The task was to determine the biaxial strain in the (111) plane that brings the mean nearest-neighbour distance of AlAs (zinc blende) to 2.453 Å within 0.002 Å. I used PBE in CP2K for this. Please keep in mind that the runs are restricted to -2, -1, 0, +1 and +2 %.

The calculation at 0 %, the first of the series, gave 2.484 Å.
With the result too high, I relied on the fact that stretching a crystal usually moves its atoms apart. That points towards -1 %, which gave 2.468 Å.
A linear estimate based on the last two runs gives about -1.9 %, so I took the nearest available setting, -2 %. It gave 2.453 Å.
With this result the target is met within the tolerance, after three runs.